Among 13 sheets that contain hafnium, a crystal with an ionisation energy of 6.530 eV, within 0.040 eV, is sought. Candidates are calculated one after another with PBE+D3(BJ), using VASP.

The table below lists the mean nearest-neighbour distance of each candidate, as obtained in earlier calculations.

| candidate | form | mean nearest-neighbour distance (Å) |
|---|---|---|
| Hf3TiS8 | single layer | 2.486 |
| ZrHf2Se3S3 | 2 layers | 2.580 |
| ZrHf4S10 | single layer | 2.541 |
| Hf2SnS6 | single layer | 2.523 |
| HfPtS4 | 3 layers | 2.431 |
| ZrHfSe4 | 3 layers | 2.671 |
| Zr2HfSnS8 | single layer | 2.541 |
| Hf2Se3S | single layer | 2.617 |
| HfSn2Se5S | single layer | 2.642 |
| Hf2SnSe3S3 | single layer | 2.591 |
| Zr3HfSe8 | 2 layers | 2.596 |
| ZrHf2Se6 | single layer | 2.671 |
| HfSnS4 | 3 layers | 2.548 |

Among sheets that contain hafnium, earlier results indicate that a larger mean nearest-neighbour distance mostly goes with a lower ionisation energy. The search uses this as a guide.

Beginning with Zr2HfSnS8, the calculation yields an ionisation energy of 6.465 eV. To bring the result up, a candidate with a smaller mean nearest-neighbour distance is needed. The next calculation is for Hf2SnS6, with a mean nearest-neighbour distance of 2.523 Å, and gives 6.518 eV. This satisfies the tolerance, so the crystal is the one sought. The search required two runs in total.